PBE+D3(BJ) calculations in VASP are used to find at which pressure the volume per atom of LuNbSe6 (Pm) equals 21.71 Å³, within 0.09 Å³. The accessible settings are limited to 0, 1, 2, 3 and 4 GPa, and no intermediate values can be run.

A first run at 0 GPa yields 22.24 Å³.

Because pressure lowers the volume per atom, a value that is too high indicates which side to search next. The choice is 1 GPa, giving 21.77 Å³. Here the result falls within the tolerance, which concludes the search.